**Screening crystals of space group Cm for a target band gap**

The goal is a band gap of 1.63 eV, within 0.20 eV, among 10 crystals of space group Cm. The candidates are calculated one by one with LDA in ABINIT 10.8.3. The geometries were taken from an earlier relaxation with PBEsol. We already have the mean atomic mass for all candidates, and it is listed here.

```
candidate   mean atomic mass (u)
TaVO5                       44.6
MgZnO2                      30.4
Ga6PN5                      43.3
Sc2HfSiO7                   37.1
Nb2As3P                     73.6
Sc2SiGeO7                   27.5
In3AgSn                    114.2
Li3TaNb2O9                  35.4
Y2Tl2Te3S                  125.2
Al3GaP4                     34.3
```

For crystals of space group Cm, earlier results suggest that the mean atomic mass and the band gap mostly move in opposite directions, so those with a higher mean atomic mass tend to have a smaller band gap. This guides the choice.

For Li3TaNb2O9, the first candidate, the calculation yields 2.70 eV.

Because the result is too high, we choose TaVO5 next, whose mean atomic mass of 44.6 u is higher. Its value is 1.64 eV.

This is the crystal we were looking for, so the search ends here, after two runs.